### Finding the biaxial strain in the (0001) plane that gives ZnBeS2 (R3m) the wanted minimum direct gap

For ZnBeS2 (R3m), the minimum direct gap should come to 4.584 eV, within 0.006 eV, and the task is to find the biaxial strain in the (0001) plane that does this. Calculations are made with HSE06+D3(BJ) in the unnamed code. All structures had first been relaxed using PBEsol. The calculations can be set up at 0, +1, +2 and +3 %, and at no other settings.

Starting at +1 %, the calculation gives 4.566 eV. That is lower than wanted. A second run at +3 %, to find the direction, gives 4.462 eV. The value moved away from the target, so I try 0 % in the opposite direction and get 4.580 eV. That is close enough to the target of 4.584 eV, and the search stops after three runs.